**Finding the biaxial strain in the (111) plane that gives HgSe (zinc blende) a chosen maximum zone-centre phonon frequency without LO shift**

We want to know at which biaxial strain in the (111) plane the maximum zone-centre phonon frequency without LO shift of HgSe (zinc blende) comes to 120.55 cm⁻¹, allowing a deviation of 0.80 cm⁻¹. Calculations with r2SCAN in the unnamed code give the answer. Keep in mind that the settings are fixed in advance. Only -2.4, -1.2, 0, +1.2 and +2.4 % can be used.

A first calculation at 0 % yields 115.43 cm⁻¹. We are below the target, but one run cannot tell us the direction. A second run at +2.4 % gives 111.13 cm⁻¹. If we draw a straight line through the last two results, it meets the target at roughly -2.9 %. We use the closest setting, -2.4 %, and obtain 126.95 cm⁻¹.

The target lies between the results at -2.4 % and 0 %, so the next run is at -1.2 %, between the two. It gives 120.35 cm⁻¹. That meets the target: at -1.2 %, the value is 120.35 cm⁻¹. Between the runs, an interpolation gives about -1.24 % as the point where the value equals 120.55 cm⁻¹ exactly.

The table below lists all the runs described above, in the order in which they were carried out.

| strain (%) | max. phonon at Γ, no LO shift (cm⁻¹) |
|---|---|
| 0 | 115.43 |
| 2.4 | 111.13 |
| -2.4 | 126.95 |
| -1.2 | 120.35 |